I searched 10 films that contain silicon for an ionisation energy of 4.94 eV, allowing 0.10 eV. The calculations were made with PBE in VASP, one candidate after another. All structures had first been relaxed with LDA, and the calculations were made on those. From earlier calculations, the band gap of every candidate is already known. The values are as follows.

```
candidate        crystal structure             film  band gap (eV)
Ge2SiN4(010)                P2_1/m            7.5 Å           1.02
Si2Ge3Sn(11-20)               P3m1  8.0 Å, H-capped           1.16
TiSiO4(010)                   Cmmm           12.5 Å           1.11
SiC(10-10)                wurtzite  5.3 Å, H-capped           3.39
Sc2TiSiO7(010)                  Cm            8.6 Å           3.96
SiO2(001)                 P4_12_12            6.9 Å           3.72
SiGe2Sn(11-20)                P3m1  6.1 Å, H-capped           1.87
LiZrSiP(100)                P4/nmm            3.5 Å           0.38
SnSiO4(010)                   Cmmm           15.9 Å           1.72
SiGe2C(11-20)                  R3m            3.5 Å           0.71
```

Earlier results for films that contain silicon show that those with a larger band gap mostly have a higher ionisation energy. I used this to guide the choice of candidates. The search began with SnSiO4(010), which gave 7.05 eV. To bring the value down, the next crystal needed a smaller band gap. I took LiZrSiP(100), with 0.38 eV, and the result was 3.74 eV. Joining the last two results by a straight line suggests a band gap of about 0.87 eV. I took Ge2SiN4(010) (1.02 eV), the nearest of those left, and obtained 5.83 eV. From a linear estimate through the last two results, a band gap of about 0.75 eV would be needed. The nearest candidate left was SiGe2C(11-20), at 0.71 eV, giving 4.84 eV. The search can stop here, as this crystal matches the target value, 4.94 eV.